The aim is to find, among 9 crystals of two elements, a crystal with a density of 8.657 g/cm³, allowing 0.300 g/cm³. Calculations with PBEsol in Quantum ESPRESSO are done for one candidate after another.

For every candidate, the mean atomic mass is known in advance and is given in the following table.

| candidate | structure | mean atomic mass (u) |
|---|---|---|
| NbW3 | P2/m | 161 |
| WMo4 | R-3m | 114 |
| NiGe | P6/mmm | 66 |
| NbC | Pm-3m | 52 |
| CdO | wurtzite | 64 |
| Ti2Zn | I4/mmm | 54 |
| Ta2Nb | CdI2 type | 152 |
| NiMo2 | P-3m1 | 84 |
| ZrH | P4_2/mmc | 46 |

Earlier results give a useful pointer here: among crystals of two elements, those with a higher mean atomic mass tend, in most cases, to have a higher density as well.

A first calculation on NbW3 yields 16.658 g/cm³. This is too high, so a crystal with a lower mean atomic mass is chosen next: NiGe, with a mean atomic mass of 66 u. It gives 7.919 g/cm³. This is too low, so a crystal with a higher mean atomic mass is chosen next: NiMo2, with a mean atomic mass of 84 u. It gives 10.007 g/cm³. The search can be summarised briefly. Its guiding rule and the values found so far indicate a mean atomic mass between 66 u and 84 u for the wanted crystal. No candidate left to try has a value in that window, and so the search concludes without a result. Across the three runs, the value nearest the mark was 7.919 g/cm³, obtained for NiGe.